Target: formation energy of -2.31 eV/atom, tolerance 0.04 eV/atom, among 10 crystals of space group P-4m2 that contain fluorine. Formation energy is computed per candidate, using PBE+U in VASP.

For each candidate, volume per atom is already known from earlier calculations:

| candidate | volume per atom (Å³) |
|---|---|
| CsNa3V2F12 | 16.03 |
| RbK3V2F12 | 17.30 |
| CsMn4O5F | 13.50 |
| KNa3Cr2F12 | 14.26 |
| CsRb3V2F12 | 19.55 |
| RbNa3Mn2F12 | 14.65 |
| CsK3Mn2F12 | 17.70 |
| MnNiF4 | 11.90 |
| RbK3Cr2F12 | 17.02 |
| CsK3V2F12 | 18.13 |

Guide for the selection: in earlier results for crystals of space group P-4m2 that contain fluorine, volumes per atom and formation energies mostly move in opposite directions. CsNa3V2F12 is run first and gives -3.04 eV/atom. This lies below the target. A crystal with a smaller volume per atom is tried next: MnNiF4, at 11.90 Å³. The result is -2.29 eV/atom. Match found after two runs: this is the crystal that was sought.